Using Quantum ESPRESSO with LDA, I searched for the share of Ti replaced by V at which the lattice parameter a of TiN (rock salt) comes to 4.17 Å, within 0.01 Å. Calculations were possible at 0, 50, 75 and 100 %, and at no other settings.

Starting at 100 % gives 4.04 Å.

First run: an extreme setting, and the value is too low. There is nothing further out in that direction, so the search moves the other way. 75 % gives 4.08 Å.

A linear estimate gives about 19 %. The closest available setting is 0 %, with 4.17 Å.

Close enough to the target of 4.17 Å. Done after three runs.